This section locates the biaxial strain in the (10-10) plane at which the calculated density of SiC (wurtzite) equals 3.23 g/cm³, within 0.01 g/cm³. All runs use PET-MAD-S 1.6 in UPET. Only the settings -1.2, 0, +1.2 and +2.4 % are admissible for the calculations.

The search begins at 0 %, with a result of 3.21 g/cm³. The value obtained so far is too low. It is known that stretching a crystal usually lowers its density, so the search moves to -1.2 % and obtains 3.27 g/cm³. No available setting meets the tolerance. The target 3.23 g/cm³ falls between the results for -1.2 % and 0 %, of which 0 % comes closest at 3.21 g/cm³, and a straight line between them reaches the target near -0.4 %.